Screening sheets that contain tellurium for a target minimum direct gap

Which of 14 sheets that contain tellurium has a minimum direct gap within 0.04 eV of 1.20 eV? Candidates are calculated one by one with LDA in SIESTA.

The table lists the mean nearest-neighbour distance of each candidate, taken from earlier calculations.

| candidate | form | mean nearest-neighbour distance (Å) |
|---|---|---|
| ScSbTe3 | turned 180°, Te over Te | 2.904 |
| WMoTe4 | single layer | 2.717 |
| SnSb2Te2Se2 | single layer | 2.925 |
| W2TeSe3 | single layer | 2.566 |
| GeTe | single layer | 2.722 |
| InSbTe2Se | single layer | 2.886 |
| ScSbTe2Se | single layer | 2.861 |
| InTe | parallel, Te over a hollow | 2.785 |
| Sb3AsTe3Se3 | single layer | 2.814 |
| SnSb2Te4 | single layer | 3.034 |
| MoTeSe | 2 layers | 2.594 |
| W2TeS3 | single layer | 2.443 |
| Sn3TeSeS4 | single layer | 2.618 |
| Ga4Te2SeS | single layer | 2.453 |

The candidates are sheets that contain tellurium. For such sheets that contain tellurium, earlier results link a larger mean nearest-neighbour distance with a smaller minimum direct gap in most cases. The choice relies on this link. For the first candidate, InTe, the minimum direct gap comes out as 1.08 eV. Since the value is below the target, a crystal with a smaller mean nearest-neighbour distance is chosen next. This is GeTe (2.722 Å), which gives 0.83 eV. Contrary to the expected trend, GeTe moved the value away from the target. The mean nearest-neighbour distance is therefore not the only factor, and the search goes on. To bring the value up, W2TeSe3 is calculated next, with a smaller mean nearest-neighbour distance of 2.566 Å. It yields 1.53 eV. Joining the two most recent results by a straight line indicates a mean nearest-neighbour distance of about 2.640 Å. Among those left, Sn3TeSeS4 (2.618 Å) lies nearest and gives 1.17 eV. With this result the target of 1.20 eV is met, and the search stops after four runs.